Which of the crystals of space group P6_3/mmc has the wanted density of states near the Fermi level?

Here the question is which of 11 crystals of space group P6_3/mmc reaches a density of states near the Fermi level of 1.285 states/eV per atom, within 0.020 states/eV per atom. The candidates are calculated with r2SCAN+D3(BJ)-ATM in the unnamed plane-wave code, one at a time. Earlier calculations already give the mean nearest-neighbour distance of each candidate, as listed in the table below.

| candidate | mean nearest-neighbour distance (Å) |
|---|---|
| TaO2 | 2.068 |
| W2N3 | 2.046 |
| NbSe2 | 2.600 |
| ScZnTl | 2.794 |
| TaC | 2.127 |
| NbO2 | 2.069 |
| Ru2B3 | 2.047 |
| MoN | 2.152 |
| DyZnTl | 2.873 |
| TaS2 | 2.468 |
| Ti2GeC | 2.268 |

The choice is guided by earlier results for crystals of space group P6_3/mmc. In these, a larger mean nearest-neighbour distance mostly comes with a higher density of states near the Fermi level.

First we calculate NbO2 and obtain 0.726 states/eV per atom. Below the target: a larger mean nearest-neighbour distance is needed, and NbSe2, at 2.600 Å, gives 0.891 states/eV per atom. As the value falls short of the target, a crystal with a larger mean nearest-neighbour distance is chosen next. This is DyZnTl, at 2.873 Å, and the result is 1.296 states/eV per atom. This matches the target within the tolerance, so this crystal is the one we were looking for.